## ZrMn4Al8 (I4/mmm): adjusting pressure to obtain a required density

This brief records a search for the pressure that brings the density of ZrMn4Al8 (I4/mmm) to 4.923 g/cm³, to within 0.010 g/cm³, using PET-OMat-S as implemented in UPET. The admissible settings are limited to 0, 2, 4, 6 and 8 GPa.

A first calculation is made at 0 GPa, with the result 4.723 g/cm³.
At this stage the result is too low. It is known that pressure raises the density. The search therefore moves to 2 GPa, where the value is 4.794 g/cm³.
The straight line through the previous two results meets the target at about 5.6 GPa. Taking the nearest available setting, 6 GPa, the value obtained is 4.919 g/cm³.
With this result inside the tolerance, the search stops.